Finding a target mean nearest-neighbour distance among crystals of two elements

The task: find, among 13 crystals of two elements, one with a mean nearest-neighbour distance of 1.8755 Å, to within 0.0300 Å. Each candidate is calculated separately with CHGNet 0.3.0 in the chgnet package. Known in advance: the mean atomic mass of each candidate. Here it is:

```
candidate     structure  mean atomic mass (u)
MgTe        zinc blende                  76.0
HfV           CsCl type                 114.7
IrRu          CsCl type                 146.6
YHg           CsCl type                 144.7
VGa                Cmcm                  60.3
Ba3P4              Fdd2                  76.6
Be2C       antifluorite                  10.0
GaAs          rock salt                  72.3
AuSn2          fluorite                 144.8
Gd2O3              Ia-3                  72.5
In2O3              Ia-3                  55.5
Mn3Al             Pm-3n                  47.9
BaAg5            P6/mmm                 112.8
```

Earlier results for crystals of two elements give a useful rule. A higher mean atomic mass mostly comes with a larger mean nearest-neighbour distance. So the mean atomic mass guides the choice. The search begins with BaAg5, which gives 2.9847 Å. Since the result is too high, we choose a crystal with a lower mean atomic mass. This is Be2C, at 10.0 u. Its result is 1.8756 Å. This crystal meets the target of 1.8755 Å. The search ends after two runs.